The pressure is varied for AlRh (CsCl type). The aim is a volume per atom of 13.12 Å³, with a tolerance of 0.03 Å³. CP2K computes each run with PBE. The available settings are 0, 2.5, 5, 7.5 and 10 GPa. No others can be used.

A run at 0 GPa comes first. It returns 13.58 Å³. The value so far is too high. We know that pressure lowers the volume per atom. The next setting is therefore 5 GPa. It gives 13.25 Å³. From the last two runs, a straight line gives about 7.0 GPa. We take 7.5 GPa, the nearest setting. It returns 13.10 Å³. This is within the tolerance. The search ends.